Pressure as a control parameter for the mean nearest-neighbour distance of HfSiC2 (P3m1)

The aim here is to find the pressure at which the mean nearest-neighbour distance of HfSiC2 (P3m1) equals 1.9311 Å to within 0.0010 Å. The calculations use PBEsol as implemented in VASP 6.6.1. Calculations are available only at 0, 2, 4 and 6 GPa.

The initial run is made at 0 GPa and gives 1.9446 Å.

So far the value is too high. It is known that pressure usually brings the atoms closer together. The next run accordingly used 2 GPa and obtained 1.9379 Å.

From a linear estimate through the last two points, the target lies at about 4.0 GPa. The next run therefore uses 4 GPa and gives 1.9315 Å.

This satisfies the tolerance around the target 1.9311 Å, and the search concludes after three runs.